The search looks for the share of Si replaced by Ge that brings the mean nearest-neighbour distance of Ni2PdPtSi4 (Pm) to 2.342 Å within 0.002 Å, using PBEsol calculations in VASP. Runs are possible only at 0, 25, 50, 75 and 100 %.

A first run at 50 % yields 2.346 Å.

The value is too high. With only one run the direction is unknown, so the next run probes 25 % and gives 2.342 Å. The run at 25 % gives 2.342 Å, which meets the target of 2.342 Å. The search took two runs.